For InP (zinc blende), the share of P replaced by As is adjusted until the calculated band gap lies within 0.04 eV of 0.32 eV. All runs use r2SCAN in VASP. The set of permitted settings is restricted to 0, 25, 50 and 75 %.

Run 1: at 0 %, result 1.04 eV. With 50 %, the next run gives 0.53 eV. This setting was chosen because the first run, made at the outermost available setting, gave a value above the target, which leaves settings on one side only. A straight line through the last two runs reaches the target at about 71 %. The nearest available setting is 75 %, which gives 0.30 eV. The result lies within the tolerance, so the search ends here.